**Which of the crystals of space group R3c has the wanted elastic constant C13**

Question: which of the 13 crystals of space group R3c reaches an elastic constant C13 of 16.15 GPa, within 2.00 GPa? It is answered by calculating one candidate at a time with PET-MAD-S 1.6 in UPET 0.3.1. For each candidate, earlier calculations provide the mean nearest-neighbour distance:

```
candidate  mean nearest-neighbour distance (Å)
LiTaO3                                  1.9332
CaHgF3                                  2.3033
SrHgCl3                                 2.9037
SrHgF3                                  2.4308
ZnSiO3                                  1.8157
Cu3AsS3                                 2.2513
Na3AsS3                                 2.5059
GaInS3                                  2.4036
CaHgI3                                  3.1455
HgPbF3                                  2.4214
LiNbO3                                  1.9106
CaHgH3                                  1.9708
LiVS3                                   2.2151
```

Since earlier results for crystals of space group R3c mostly pair a larger mean nearest-neighbour distance with a lower elastic constant C13, this trend directs the search.

First comes HgPbF3. Its elastic constant C13 is 30.76 GPa. The result lies above the target, so Na3AsS3, whose mean nearest-neighbour distance is larger at 2.5059 Å, is tried. It gives 14.97 GPa. The search therefore ends here, after two runs, with the crystal that reaches 16.15 GPa.